The question is which biaxial strain in the (001) plane brings the strain normal to the plane of Mn3Co2Ni (P4/mmm) to 1.5 %, within 0.3 %. Calculations with MEAM in LAMMPS answer it. Runs are possible only at -1.6, -0.8, +0.8 and +1.6 %.

Run one is at −1.6 %. It gives 3.1 %. So far the result is too high. Since a crystal that is stretched in a plane usually gets thinner across it, the next setting is −0.8 %. It gave 1.5 %. The result lies within the tolerance. No further runs are needed.